**Finding the strain along [001] under uniaxial stress that gives CoCu2SnSe4 (Fmm2) a chosen volume per atom**

At which strain along [001] under uniaxial stress does the volume per atom of CoCu2SnSe4 (Fmm2) come to 22.838 Å³, within 0.010 Å³? This is answered with MACE-MPA-0 in MACE 0.3.16. The available runs are limited to -3, -1.5, 0, +1.5 and +3 %.

A first run is made at +1.5 %. The result is 23.026 Å³. The next run uses −1.5 % and gives 22.904 Å³. This choice follows from the last result, which was too high, and from the fact that stretching a crystal usually gives it more volume. A straight line through the last two points crosses the target at about −3.1 %. The run at −3 %, the nearest setting, gives 22.834 Å³. That is within the tolerance, so no further run is needed.